## Finding the thickness of a film with (100) faces that gives Ti2SeS (Imm2) the wanted surface energy

The question is at which thickness of a film with (100) faces the surface energy of Ti2SeS (Imm2) reaches 1.324 J/m², within 0.010 J/m². I answered it with PBE calculations in CP2K. Runs are limited to 5, 6.7, 8.4 and 10 Å, and no other settings are available.

First run: 10 Å, giving 1.356 J/m².

Since the first run used an extreme setting and its value was too high, the search can only move one way from there. The next run, with 6.7 Å, gave 1.305 J/m².

With the target bracketed by 6.7 Å and 10 Å, the next setting is 8.4 Å, between them. That gives 1.331 J/m².

Good enough, as it's inside the tolerance, and the search ends there.

The table below gathers every run from the steps above, in chronological order.

\begin{tabular}{lr}
\hline
thickness (Å) & surface energy (J/m²) \\
\hline
10 & 1.356 \\
6.7 & 1.305 \\
8.4 & 1.331 \\
\hline
\end{tabular}